# Worked example: searching films with (110) faces that contain palladium for a target net spin moment per atom

We are looking for a net spin moment per atom of 2.32 μB, within 0.04 μB, among 11 films with (110) faces that contain palladium. The net spin moment per atom is calculated for one crystal at a time, with PBEsol in GPAW 26.7.0. Here is the density of states near the Fermi level of each candidate, taken from earlier calculations.

```
candidate      crystal structure                    film  DOS within 0.2 eV of the Fermi level (states/eV per atom)
Mn2CoPd(110)              P4/mmm                   8.3 Å                                                      1.026
Co3Pd(110)                  Pmmm                   8.3 Å                                                      0.987
Ni3Pd(110)                  Pmmm                   8.3 Å                                                      1.706
Co2Pd(110)                I4/mmm                   5.5 Å                                                      1.092
Fe3Pd(110)                 Fm-3m                   4.1 Å                                                      1.000
Co4PdIr(110)                   –  7 Å, Ir at the surface                                                      1.281
Mn2PdPt(110)                Pmmm                   6.6 Å                                                      0.534
MnPd(110)              CsCl type                   4.3 Å                                                      0.494
Co4AgPd(110)                   –  7 Å, Ag at the surface                                                      0.892
Co5Pd(110)                P4/mmm                   5.4 Å                                                      1.391
MnFeNiPd(110)               Pmm2                   4.3 Å                                                      0.920
```

For films with (110) faces that contain palladium, earlier results show the density of states near the Fermi level and the net spin moment per atom mostly moving in opposite directions, so a higher density of states near the Fermi level suggests a smaller net spin moment per atom. That guides our choice.

Starting with Co2Pd(110), we get 1.35 μB.

Since the result is too low, Mn2PdPt(110) comes next. Its density of states near the Fermi level of 0.534 states/eV per atom is lower. The calculation gives 2.22 μB.

This is too low, so a crystal with a lower density of states near the Fermi level is chosen next: MnPd(110), with a density of states near the Fermi level of 0.494 states/eV per atom. It gives 2.30 μB.

So this crystal is the one we were looking for.